# Search over biaxial strain in the (0001) plane for a given Fermi velocity in RhTe2 (CdI2 type)

r2SCAN+rVV10 calculations in VASP 6.6.1 are used to find at which biaxial strain in the (0001) plane the Fermi velocity of RhTe2 (CdI2 type) equals 6.394 ×10⁵ m/s, within 0.020 ×10⁵ m/s. The accessible settings are limited to -2.4, -1.2, 0, +1.2 and +2.4 %, and no intermediate values can be run.

The first run, at +2.4 %, gives 6.280 ×10⁵ m/s. With the first run at the end of the available range and its result too low, all remaining candidates lie on one side. 0 % is tried next and gives 6.399 ×10⁵ m/s. That result lies within the tolerance, so the search stops here after two runs. Between the runs, interpolation puts the point of exactly 6.394 ×10⁵ m/s at about +0.10 %.